This part of the data set asks which of 13 crystals of space group P4/mmm has a mean nearest-neighbour distance of 2.4261 Å, within 0.0200 Å. The mean nearest-neighbour distance is calculated for one candidate at a time with RPBE in GPAW.

For every candidate, the mean atomic mass is already known. It is given in the following table.

```
candidate  mean atomic mass (u)
Al2Cu                     39.17
GeSiC2                    31.18
SnSb                     120.23
Ga2Fe                     65.10
TaNbC2                    74.47
Al2Rh                     52.29
FeSn2                     97.75
TaWSi4                    79.52
Al2NiRh                   53.89
Al2CoRu                   53.49
Al3Co                     34.97
FeSi2                     37.34
ZrHfN2                    74.43
```

The choice of candidates is guided by earlier results for crystals of space group P4/mmm. In these, a higher mean atomic mass has mostly come with a larger mean nearest-neighbour distance.

The search starts with Al2CoRu, whose mean nearest-neighbour distance turns out to be 2.5647 Å. Too high, so the next choice is Al2Cu, whose mean atomic mass is lower (39.17 u). The result is 2.5385 Å. That is above the target. The next candidate therefore has a lower mean atomic mass: GeSiC2, at 31.18 u, which gives 2.1302 Å. Drawing a straight line through the last two points gives a mean atomic mass of roughly 36.97 u for the target, and the nearest remaining candidate, FeSi2 (37.34 u), yields 2.3643 Å. The closest result in this search was 2.3643 Å, for FeSi2. According to the results and the rule used to choose candidates, the wanted crystal would need a mean atomic mass between 37.34 u and 39.17 u. Among the candidates not yet tried, none lies in that range, so the search closes without a match.